### Tuning the film height of TaSeS (single layer) by biaxial strain in its plane

Problem: find the biaxial strain in its plane at which the film height of TaSeS (single layer) reaches 3.17 Å within 0.01 Å. The film height is calculated with PBE in GPAW. Calculations are available only at the following settings: 0, +1, +2 and +4 %.

The first run, at +2 %, gives 3.20 Å.

This is too high. A single run does not show the direction of change, so a second run is made at +4 %, giving 3.15 Å.

Settings +2 % and +4 % are adjacent, and the target 3.17 Å falls between their results. Neither lies within the tolerance. Closest setting: +4 %, with 3.15 Å. Estimated setting for the target, by linear interpolation: about +3.2 %.